Which of 11 crystals of space group P3m1 that contain germanium reaches a mean nearest-neighbour distance of 2.4252 Å? A deviation of up to 0.0200 Å is accepted. The candidates are calculated one after the other, using r2SCAN in the unnamed plane-wave code.

For each candidate, the mean atomic mass is already known. It is given below.

| candidate | mean atomic mass (u) |
|---|---|
| MgGePN | 35.5 |
| CoNiRuGe6 | 72.7 |
| K2GeSnSb2 | 85.5 |
| SiGe3Pb2 | 110.1 |
| MgGeAsN | 46.5 |
| Si6Ge7Pb2C | 69.0 |
| SiGeSn | 73.1 |
| GePbCO | 77.0 |
| Si5GeC6 | 23.8 |
| MgGeSbN | 58.2 |
| MgGeBiN | 80.0 |

Among crystals of space group P3m1 that contain germanium, a higher mean atomic mass mostly goes with a larger mean nearest-neighbour distance. Earlier results show this. The search uses it as a guide.

Run 1: Si6Ge7Pb2C. Result: 2.3568 Å.

Since the value is too low, CoNiRuGe6 follows. Its mean atomic mass of 72.7 u is higher. The calculation gives 2.4376 Å.

This crystal is the one sought. The search ends after two runs.